### ZrTiO4 (Cm): the biaxial strain in the (010) plane for a given in-plane stress

The task is to find the biaxial strain in the (010) plane at which ZrTiO4 (Cm) has an in-plane stress of 6.28 GPa, within 0.70 GPa. The calculations use PBEsol in Quantum ESPRESSO. Results can be obtained at -2.4, -1.2, +1.2 and +2.4 % only.

The search starts at -1.2 %. The result is -3.87 GPa. So far the value is too low. It is known that more stretching needs more tensile stress. This points to +1.2 % as the next setting. The result is 3.53 GPa. By a straight line through the last two results, the target lies at about +2.1 %. The nearest setting available is +2.4 %. There the result is 6.55 GPa. This lies within the tolerance. The search ends after three runs.

Each run above appears in the table below. The rows follow the order of the runs.

| strain (%) | in-plane stress (GPa) |
|---|---|
| -1.2 | -3.87 |
| 1.2 | 3.53 |
| 2.4 | 6.55 |